**Search over share of Tl replaced by Ga for a target lattice parameter c of LaMgTl (P-62m)**

At which share of Tl replaced by Ga does the lattice parameter c of LaMgTl (P-62m) come to 4.696 Å, to within 0.010 Å? Calculations with PBE in Quantum ESPRESSO are used to find out. Permitted settings for the runs: 0, 33.3, 66.7 and 100 %.

The first run, at 100 %, gives 4.635 Å. The first run used a setting at one end of the range, and its result was too low. Only settings on one side of it remain, so 66.7 % is run next. It gives 4.696 Å. This is within the tolerance, and the search ends.